I want to know at what biaxial strain in the (001) plane the mean nearest-neighbour distance of Al2Ru (I4/mmm) comes to 2.591 Å, within 0.002 Å, and I determine this from PBEsol calculations run in Quantum ESPRESSO. Only the following settings can be run: -1, -0.5, 0, +0.5 and +1 %.

A first calculation at 0 % yields 2.582 Å. The value so far is too low. Since stretching a crystal usually moves its atoms apart, I moved to +1 %, which gave 2.599 Å.

From the last two runs, a linear estimate points to about +0.53 %, so I chose +0.5 % as the nearest available setting. It gives 2.591 Å. The result is within tolerance of the target, so no further runs are needed. Total: three runs.

All runs from the steps above appear below in chronological order.

| strain (%) | mean nearest-neighbour distance (Å) |
|---|---|
| 0 | 2.582 |
| 1 | 2.599 |
| 0.5 | 2.591 |